Picking one of the crystals of four elements by its elastic constant C11

This page tracks a search through 10 crystals of four elements for an elastic constant C11 of 389.9 GPa within 10.0 GPa, with each candidate calculated separately in VASP at the LDA level.

The table below collects the formation energy for every candidate, taken from earlier calculations.

| candidate | structure | formation energy (eV/atom) |
|---|---|---|
| BaCaHf2O6 | P4/mmm | -3.718 |
| SrNbTeO2 | P4/mmm | -1.967 |
| Li2NbBiO6 | R3 | -2.167 |
| BaSrZr2O6 | Fm-3m | -3.673 |
| NaTaSeS | P-6m2 | -1.178 |
| Al3SbAsP | P3m1 | -0.345 |
| Ba2AgAuBi2 | P-6m2 | -0.754 |
| TaAlPb2O6 | P4/mmm | -2.584 |
| Ga4Sb2AsP | I-4 | -0.222 |
| Al3Ga3As5P | P3m1 | -0.408 |

Among crystals of four elements, a higher formation energy has mostly gone together with a lower elastic constant C11 in earlier results. We use this to choose the next candidate. The first candidate is Li2NbBiO6, and its elastic constant C11 comes out as 173.3 GPa. Below target. A candidate with a lower formation energy is taken: BaCaHf2O6, formation energy = -3.718 eV/atom, giving 391.2 GPa. This crystal therefore fulfils the search, which ends after two runs.